Which of these 14 crystals that contain bismuth comes to a volume per atom of 23.047 Å³, within 0.500 Å³? Each is calculated in turn with r2SCAN+D3(BJ) using VASP 6.6.1.

For every candidate, the mean atomic mass is known in advance:

```json
[
  {"candidate": "BiS2", "structure": "C2/m", "mean atomic mass (u)": 91},
  {"candidate": "Bi2Te2Se", "structure": "Cm", "mean atomic mass (u)": 150},
  {"candidate": "Bi2BrClO2", "structure": "P4mm", "mean atomic mass (u)": 94},
  {"candidate": "BiSeCl", "structure": "Pnma", "mean atomic mass (u)": 108},
  {"candidate": "BiSCl", "structure": "Pnma", "mean atomic mass (u)": 92},
  {"candidate": "BiTeF", "structure": "P6_3mc", "mean atomic mass (u)": 119},
  {"candidate": "Bi2Sb2Te3S3", "structure": "Cm", "mean atomic mass (u)": 114},
  {"candidate": "Bi2Te2S", "structure": "Cm", "mean atomic mass (u)": 141},
  {"candidate": "Bi2Sb4Te9", "structure": "P-3m1", "mean atomic mass (u)": 137},
  {"candidate": "Bi4Sb2Te3Se4S2", "structure": "P-1", "mean atomic mass (u)": 123},
  {"candidate": "Bi3Sb3Se4S2", "structure": "P3m1", "mean atomic mass (u)": 114},
  {"candidate": "Bi2IClO2", "structure": "Pmn2_1", "mean atomic mass (u)": 102},
  {"candidate": "Bi2SeO5", "structure": "Aem2", "mean atomic mass (u)": 72},
  {"candidate": "BiSb3Te3Se3", "structure": "R3m", "mean atomic mass (u)": 119}
]
```

Within crystals that contain bismuth, earlier results link a higher mean atomic mass to a larger volume per atom in most cases. This points the search to the next candidate.

1. We begin with Bi4Sb2Te3Se4S2. Its volume per atom comes out as 29.646 Å³.
2. Since the value exceeds the target, Bi2BrClO2 follows, with a lower mean atomic mass of 94 u. It yields 19.742 Å³.
3. A straight line through the last two results puts the target at a mean atomic mass of about 104 u. Of the remaining candidates, Bi2IClO2 comes nearest, with 102 u, and it gives 22.824 Å³.

The search ends with Bi2IClO2: its value of 22.824 Å³ meets the target.